### The work function of films with (100) faces that contain oxygen: locating a match

The task: find, among 16 films with (100) faces that contain oxygen, a crystal whose work function equals 5.20 eV to within 0.07 eV. PBEsol calculations in VASP handle one candidate at a time. Earlier calculations give the mean nearest-neighbour distance of each candidate, as the following table lists.

```
candidate         crystal structure                     film  mean nearest-neighbour distance (Å)
Ru3W3Se2O10(100)                  –  10 Å, Se at the surface                                1.989
WO2(100)                     rutile                    9.9 Å                                1.937
NbVO4(100)                    I-4m2                    5.8 Å                                1.882
NbCoO4(100)                    C2/m                   11.5 Å                                1.869
CuSnO2(100)                  P4/nmm                    5.7 Å                                2.024
OsO2(100)                    rutile                   11.2 Å                                1.943
CuBiSeO(100)                 P4/nmm                    9.7 Å                                2.299
CeRuPO(100)                  P4/nmm                    4.0 Å                                2.216
NbMnO4(100)                   I-4m2                    5.8 Å                                1.855
MgZnCdO3(100)                P2_1/m                   16.4 Å                                2.105
Ti2O3(100)                     Pnma                   15.6 Å                                1.998
WSnO4(100)                     Cmmm                    6.8 Å                                1.941
La2CuO4(100)                 I4/mmm                    5.9 Å                                2.130
Ta2FeO6(100)               P4_2/mnm                    9.6 Å                                1.924
Mg3ZnCdO5(100)                    –   9 Å, Cd at the surface                                2.049
MoSiO4(100)                    Cmmm                    6.3 Å                                1.819
```

To choose candidates, we use a trend from earlier results: among films with (100) faces that contain oxygen, a larger mean nearest-neighbour distance mostly comes with a smaller work function.

A first calculation for NbMnO4(100) yields 5.80 eV. Since the value is too high, we choose WSnO4(100), with a larger mean nearest-neighbour distance of 1.941 Å, and obtain 5.17 eV. That matches the target 5.20 eV within the tolerance, and the search stops at this crystal after two runs.